For Zn6Cd2TeSeS6 (Pm), the biaxial strain in the (100) plane is varied until the mean nearest-neighbour distance comes to 2.414 Å within 0.001 Å. Runs use LAMMPS with Stillinger-Weber. Runs are possible only at 0, +1, +2 and +3 %.

Run 1 at 0 %: 2.400 Å. So far the value is too low. Given that stretching a crystal usually moves its atoms apart, +2 % is run next and produces 2.414 Å. This is within the tolerance, so the search ends.